This section concerns the biaxial strain in the (001) plane needed for the strain normal to the plane of Si11Sn (C222) to reach −0.7 %, within a tolerance of 0.1 %. I ran PBEsol calculations in VASP at successive settings. Calculations can be carried out only at the following settings: -1.5, -0.75, +0.75 and +1.5 %.

My first run used +0.75 % and gave a value of −0.4 %.

Given that a crystal that is stretched in a plane usually gets thinner across it, and that the value so far was too high, the appropriate next setting was +1.5 %. At this setting I found −1.1 %. For the adjacent settings +0.75 % and +1.5 %, the results enclose −0.7 % but remain outside the tolerance. I found the closest agreement for +0.75 %, with −0.4 %. Linear interpolation between +0.75 % and +1.5 % suggests that the target corresponds to about +1.07 %.